We look for a crystal among 13 crystals of space group C2/m with an effective electron mass of 0.530 mₑ. A result within 0.020 mₑ counts. Each candidate is calculated on its own with WC in SIESTA 5.4.2.

We already have the minimum direct gap for each candidate from earlier calculations. Here they are.

```
candidate,minimum direct gap (eV)
NaSc2AuO4,2.83
ScAlIn2O6,1.49
Y2ScAlO6,4.20
Lu2ScAlO6,3.80
La2ScAlO6,3.97
Mg5ZnS6,2.21
Mg3HgF8,3.62
In4SiO8,1.20
NaSc2AgO4,2.87
Ba4HfSnO8,3.23
Ba2LaSbO6,3.44
ScAlGa2O6,1.66
KTlO,1.66
```

For crystals of space group C2/m, earlier results show that the minimum direct gap and the effective electron mass mostly rise together. So a larger minimum direct gap points to a larger effective electron mass. I chose candidates with this in mind.

The first candidate is Mg5ZnS6. Its effective electron mass comes out as 0.366 mₑ. That value is too low. We move to a larger minimum direct gap and take NaSc2AgO4, whose minimum direct gap is 2.87 eV. The result is 0.460 mₑ. A straight line through the last two results puts the target at a minimum direct gap of about 3.36 eV. Of the crystals left, Ba2LaSbO6 comes closest, at 3.44 eV. It gives 0.528 mₑ. It meets the target within the tolerance. The search needed three runs to find this crystal.